# Setting the minimum direct gap of Zn2SeS (P3m1) by varying the biaxial strain in the (0001) plane

We look for the biaxial strain in the (0001) plane that brings the minimum direct gap of Zn2SeS (P3m1) to 1.338 eV, allowing a tolerance of 0.006 eV. The calculations use PBE+D3 in Quantum ESPRESSO. Before these calculations, the structures were relaxed using PBE, which is not the method used for the values here. Since calculations could be done at -4.5, -3, -1.5 and 0 % only, the question must be answered among these values.

A first calculation at 0 % yields 1.379 eV. Too high at the outermost setting: the remaining candidates all lie on one side. Moving to -3 %, we obtain 1.341 eV. The result is therefore acceptable and no further runs are needed.